Which of 13 crystals of two elements has a heat capacity at 300 K of 23.6 J/(K·mol of atoms) within 0.3 J/(K·mol of atoms) is determined by LDA calculations in VASP 6.6.1, one candidate at a time. Earlier calculations give the mean nearest-neighbour distance of each candidate, listed below.

```
candidate    structure  mean nearest-neighbour distance (Å)
PbS          rock salt                                2.926
Be5Pt            F-43m                                2.200
ZnCu         CsCl type                                2.492
Pd3Pb       Cu3Au type                                2.832
PbSe         rock salt                                3.025
SrCl2         fluorite                                2.950
CdSe       zinc blende                                2.609
PbTe         rock salt                                3.198
TiN          rock salt                                2.088
CaSe         rock salt                                2.901
HfB2            P6/mmm                                2.023
CdTe       zinc blende                                2.781
ScAs         rock salt                                2.683
```

In crystals of two elements, earlier results link a larger mean nearest-neighbour distance mostly to a higher heat capacity at 300 K. This trend guides which candidate comes next.

The first candidate is CaSe, with a heat capacity at 300 K of 24.1 J/(K·mol of atoms).

Too high, so we move to a smaller mean nearest-neighbour distance: Pd3Pb, with 2.832 Å, gives 25.0 J/(K·mol of atoms).

The result for Pd3Pb moved away from the target, against the rule of thumb, so the mean nearest-neighbour distance does not decide alone. The search continues. Since the value exceeds the target, ScAs follows, with a smaller mean nearest-neighbour distance (2.683 Å) and a result of 23.5 J/(K·mol of atoms).

The search ends with ScAs, whose value of 23.5 J/(K·mol of atoms) meets the target, after three runs.